This search looks for the strain along [010] under uniaxial stress that brings the volume per atom of MgZn2O3 (Imm2) to 11.78 Å³, to within 0.01 Å³, using rigid-ion Morse calculations in LAMMPS 22 Jul 2025. Calculations can be performed at -2, -1, 0, +1 and +2 % only.

The search starts at 0 %, where the result is 11.81 Å³.
The result is too high, and because stretching a crystal usually gives it more volume, the search moves to -2 %. This run gives 11.74 Å³.
A straight line through the last two runs reaches the target at about -0.9 %. The nearest available setting is -1 %, which gives 11.78 Å³.
With this result inside the tolerance, the workflow finishes after three runs.